# The biaxial strain in the (0001) plane at which ZnGeN2 (P3m1) reaches a given volume per atom

We seek the biaxial strain in the (0001) plane at which ZnGeN2 (P3m1) has a volume per atom of 11.942 Å³, to within 0.020 Å³, and determine it with PET-OMat-S+D3(BJ) calculations in UPET. For this question the available settings are 0, +0.75, +1.5 and +2.25 %, and the answer must be drawn from among them.

We begin at 0 % and obtain 11.663 Å³. The value so far is too low. Since stretching a crystal usually gives it more volume, the next setting lies on the side that corrects this, and it is +0.75 %. It gives 11.801 Å³. The last two runs, joined by a straight line, point to roughly +1.52 %. At +1.5 %, the nearest available setting, the result is 11.937 Å³. The target of 11.942 Å³ is thus met within the tolerance, and the search ends.